### The density of CoGe2 (rutile) as a function of biaxial strain in the (001) plane: locating the target

This part of the work searches over biaxial strain in the (001) plane for CoGe2 (rutile) until its density matches 6.429 g/cm³ to within 0.010 g/cm³, using PET-OMat-S calculations in UPET. For now, the set of settings we can run is limited to 0, +1, +2 and +3 %.

The first run, at 0 %, gives 6.636 g/cm³. Our current value is too high, and stretching a crystal usually lowers its density. That tells us which side to search, so the next setting was +2 %, giving 6.487 g/cm³. Drawing a straight line through the last two results puts the target near +2.8 %. We ran the closest available setting, +3 %, and got 6.422 g/cm³. This is close enough to the target of 6.429 g/cm³, and we stop after three runs.

The runs above are summed up in the table that follows, in the order we ran them.

```
strain (%)  density (g/cm³)
0                     6.636
2                     6.487
3                     6.422
```